The question here is which of 13 crystals of three elements has a mean nearest-neighbour distance of 2.5910 Å, within 0.0300 Å. The mean nearest-neighbour distance is calculated for one candidate at a time with PBEsol in GPAW 26.7.0. The table below gives the mean atomic mass of each candidate, which is available before the search begins.

| candidate | structure | mean atomic mass (u) |
|---|---|---|
| SrHfSe3 | P4mm | 100.6 |
| TiPtSi4 | Amm2 | 59.2 |
| TaCuTe3 | Amm2 | 125.5 |
| Nb6AlAs | Pm-3 | 82.4 |
| MgSnN2 | P-6m2 | 42.8 |
| ZnAlCd | P4mm | 68.3 |
| Si3GeO8 | P3m1 | 23.7 |
| BeCdF4 | Cmmm | 32.9 |
| Cd3Ni4Ge3 | P2/m | 79.0 |
| VAlFe2 | Heusler | 47.4 |
| Ti2HgSn | Pmmm | 103.8 |
| Ni6SiGe2 | P-62m | 58.4 |
| In2BAs3 | P3m1 | 77.5 |

The choice is guided by earlier results for crystals of three elements, where the mean nearest-neighbour distance is mostly larger when the mean atomic mass is higher. Beginning with SrHfSe3, the workflow obtains a mean nearest-neighbour distance of 2.6705 Å. With the last result too high, Nb6AlAs is chosen next for its lower mean atomic mass of 82.4 u. Its calculation gives 2.6201 Å. Since the result lies within the tolerance around the target of 2.5910 Å, this crystal is the one sought, and the search is complete.